Dependence of the lattice parameter a of NaAuTe4 (P2/c) on the pressure

Calculations with r2SCAN, performed in VASP, are used to find the pressure at which NaAuTe4 (P2/c) has a lattice parameter a of 9.246 Å, allowing a deviation of 0.030 Å. Calculations are available only at the settings 0, 2, 4 and 8 GPa.

A first calculation at 0 GPa gives a value of 9.416 Å. The value so far is too high. Since pressure usually shortens the lattice parameters, the next run used 4 GPa, which gave 9.096 Å.

A straight line through the last two runs reaches the target at about 2.1 GPa. The nearest available setting is 2 GPa, which gives 9.230 Å. This is close enough to the target of 9.246 Å, and the search stops.